Calculations with PBEsol in GPAW, one candidate at a time, are used to find which of 10 films with (11-20) faces has a surface energy of 0.340 J/m², within 0.060 J/m².

From earlier calculations we already know the mean nearest-neighbour distance of every candidate. These values are collected in the following table.

| candidate | crystal structure | film | mean nearest-neighbour distance (Å) |
|---|---|---|---|
| LiMoC2(11-20) | R-3m | 4.6 Å | 2.0321 |
| RbKCl2(11-20) | R-3m | 6.8 Å | 3.1081 |
| InAuSb2(11-20) | P3m1 | 8.6 Å | 2.6903 |
| Al2TeC(11-20) | R3m | 7.3 Å | 2.0917 |
| GaAuTeSe(11-20) | R3m | 4.3 Å | 2.4862 |
| BiSb(11-20) | R3m | 8.9 Å | 2.9779 |
| GaIn2Sb3(11-20) | P3m1 | 6.8 Å | 2.7319 |
| HfC(11-20) | P6_3mc | 3.8 Å | 2.1369 |
| ZnCuS2(11-20) | P3m1 | 3.7 Å | 2.1668 |
| NaBeAs(11-20) | P6_3/mmc | 5.7 Å | 2.3591 |

Earlier calculations on films with (11-20) faces show that the surface energy mostly decreases as the mean nearest-neighbour distance increases. This rule, which we apply only to films with (11-20) faces, guides the choice.

Starting with NaBeAs(11-20), we find a surface energy of 0.950 J/m².

The result is above the target. The next candidate should have a larger mean nearest-neighbour distance, so we take GaIn2Sb3(11-20) (2.7319 Å) and obtain 0.485 J/m².

Since the value is too high, we look for a larger mean nearest-neighbour distance. BiSb(11-20), at 2.9779 Å, gives 0.380 J/m².

We have found the crystal we were looking for, which ends the search.